The task is to find the strain along [11-20] under uniaxial stress at which MgGeO3 (R-3) has a volume per atom of 9.678 Å³, to within 0.005 Å³. The calculations use PET-MAD-S 1.6 in UPET. The calculations can be set up for the following settings and no others: -0.75, 0, +0.75 and +1.5 %.

At 0 %, the first calculation yields 9.712 Å³.

It is known that stretching a crystal usually gives it more volume. The value so far is too high, so the next run uses −0.75 %, with a result of 9.678 Å³.

This falls within the tolerance. The search is complete after two runs.